Setting the volume per atom of Pt2Sn2SeS7 (Cm) by strain along [010] under uniaxial stress

Calculations with PET-OMAD-S in UPET were run to find the strain along [010] under uniaxial stress that brings the volume per atom of Pt2Sn2SeS7 (Cm) to 22.05 Å³, within 0.02 Å³. For this search, the permitted settings are -3, -2, -1 and 0 % and no others.

Starting at 0 %, the calculation yields 22.17 Å³. Because stretching a crystal usually gives it more volume, a value that is too high calls for a move toward −2 %. The run there gives 21.94 Å³.

A straight line through the last two runs reaches the target at about −1.0 %. The nearest available setting is −1 %, which gives 22.06 Å³. That is close enough to 22.05 Å³, so the search stops after three runs.